The aim of this part of the work was to locate the biaxial strain in the (001) plane for which the volume per atom of BaSrTi2O6 (I4mm) equals 12.18 Å³ within a tolerance of 0.02 Å³. The calculations were carried out with PBEsol in VASP 6.6.1. Since runs are possible only at -2.4, -1.2, 0, +1.2 and +2.4 %, the answer is restricted to these values.

The first calculation, at +2.4 %, gives 12.58 Å³. It is known that stretching a crystal usually gives it more volume. As the current result was too high, this pointed to +1.2 % as the next setting, and the run there gave 12.40 Å³. The straight line defined by the last two results crosses the target at approximately −0.3 %, so the next run was made at 0 %, the nearest available setting. It yields 12.25 Å³. Because the value moved towards the target but fell short, we went on to −1.2 %, where the calculation yields 12.13 Å³. The target of 12.18 Å³ falls between the results obtained at −1.2 % and 0 %, which are neighbours among the available settings. Neither result is within the tolerance, however, and the search therefore found no setting. The closest is −1.2 %, which gave 12.13 Å³, while linear interpolation puts the crossing at about −0.7 %.